Search over biaxial strain in the (110) plane for a set volume per atom of YGaN2 (P-4m2)

The question is which biaxial strain in the (110) plane brings the volume per atom of YGaN2 (P-4m2) to 14.69 Å³, within 0.01 Å³. Calculations with PET-MAD-S 1.6 in UPET answer it. The available settings are -0.75, 0, +0.75 and +1.5 %. No others can be run.

First setting: 0 %. Result: 14.56 Å³.
The value so far is too low. It is known that stretching a crystal usually gives it more volume. This points to +1.5 %. The run there gave 14.69 Å³.
This meets the target of 14.69 Å³ within the tolerance. The search stops after two runs.